### Finding the biaxial strain in its plane that gives V2TeSe3 (single layer) the right mean nearest-neighbour distance

To settle which biaxial strain in its plane yields a mean nearest-neighbour distance of 2.498 Å for V2TeSe3 (single layer), within 0.002 Å, a series of PBEsol calculations was run in CP2K. Runs are available at -2.4, -1.2, 0, +1.2 and +2.4 % and at no other settings.

A first calculation at 0 % yields 2.516 Å. It is known that stretching a crystal usually moves its atoms apart. Since the value found so far is too high, the search shifts accordingly to -1.2 %, where the result is 2.508 Å. A straight line through the last two runs reaches the target at about -2.7 %. The nearest available setting is -2.4 %, which gives 2.499 Å. That falls inside the tolerance, which brings the search to a close.